Among 8 crystals of two elements, a band gap of 1.298 eV (tolerance 0.200 eV) is sought. Each candidate is calculated in turn with r2SCAN0 using VASP. Geometries were taken from a prior relaxation with r2SCAN. The following table gives the known mean atomic mass of every candidate.

\begin{tabular}{lr}
\hline
candidate & mean atomic mass (u) \\
\hline
MgTe (NiAs type) & 76.0 \\
GeTe (R3m) & 100.1 \\
Si7C (I-42m) & 26.1 \\
CoF2 (P4\_2/mnm) & 32.3 \\
Si3Ge (P2/m) & 39.2 \\
Mg2Ge (antifluorite) & 40.4 \\
Nb2O5 (Pbam) & 38.0 \\
GeO2 (Pccn) & 34.9 \\
\hline
\end{tabular}

Trend from earlier results, limited to crystals of two elements: higher mean atomic mass, mostly smaller band gap. Candidates are picked accordingly.

For GeO2, the first candidate, the band gap comes out as 6.463 eV.

The result exceeds the target. Next is a crystal with a higher mean atomic mass, GeTe (100.1 u), which gives 1.388 eV.

This is the crystal that was looked for, after two runs.